# Pressure required for a specified density in Al5GaAs3P3 (P3m1)

Target: a density of 3.421 g/cm³ for Al5GaAs3P3 (P3m1), tolerance 0.008 g/cm³. Variable: pressure. Calculations: r2SCAN in VASP. Runs are available only at the following settings: 0, 1, 2 and 4 GPa.

A first calculation at 0 GPa returns 3.344 g/cm³. Status: too low. Because pressure raises the density, the search moves to 2 GPa, which yields 3.422 g/cm³. This satisfies the tolerance, so no further runs are needed. Total: two runs.